The task is to find the strain along [001] under uniaxial stress at which the uniaxial stress of AgMo (Cmmm) reaches -3.1 GPa, within 0.4 GPa. This is answered by calculations with PBEsol in GPAW. Calculations can be carried out only at the following settings: -2, -1, +1 and +2 %.

The first run, at +2 %, gives 1.9 GPa.

With the value too high, the choice of the next setting follows from physics: more stretching needs more tensile stress. The run at +1 % gives 1.4 GPa.

The direction was correct but the step was insufficient. At -1 %, further along, the result is -2.0 GPa.

A linear estimate from the last two results places the target at about -1.6 %. The closest setting available, -2 %, gives -4.0 GPa.

The target of -3.1 GPa lies between the results for -2 % and -1 %, which are neighbouring settings, but neither result is within the tolerance. The closer of the two is -2 %, with -4.0 GPa. A straight line between the two results reaches the target at about -1.6 %.